## Searching crystals that contain tin for a given Debye temperature

Here's a search through 8 crystals that contain tin for a Debye temperature of 341.7 K (tolerance 10.0 K). Each Debye temperature is a PET-OMAD-S calculation in UPET 0.3.1, done one candidate at a time. The table lists the mean atomic mass of each candidate, which was known beforehand:

| candidate | structure | mean atomic mass (u) |
|---|---|---|
| ZnGa2SnN4 | Pm | 47.4 |
| BaSn | Cmcm | 128.0 |
| Pt2SiSn | Pmn2_1 | 134.2 |
| WSnTe2Se2 | P-1 | 119.3 |
| LuSc3Au4Sn4 | P-43m | 131.0 |
| ZnSnSb2 | I-42d | 106.9 |
| GeSn6C5 | Pmm2 | 70.4 |
| HfSnTe4 | I-4 | 134.6 |

For crystals that contain tin, earlier results suggest that those with a higher mean atomic mass mostly have a lower Debye temperature. That helps narrow down which candidate to try.

I started with HfSnTe4, which gives 122.2 K. That's too low, so next is a crystal with a lower mean atomic mass: GeSn6C5, at 70.4 u. It gives 397.1 K. Too high. Moving to a higher mean atomic mass, the next candidate is ZnSnSb2 (106.9 u), which gives 199.8 K. After three runs, I have to report that the search came up empty. The results and the search rule both point to a mean atomic mass somewhere between 70.4 u and 106.9 u, and there's no untried candidate in that interval. GeSn6C5's value of 397.1 K was the nearest we got.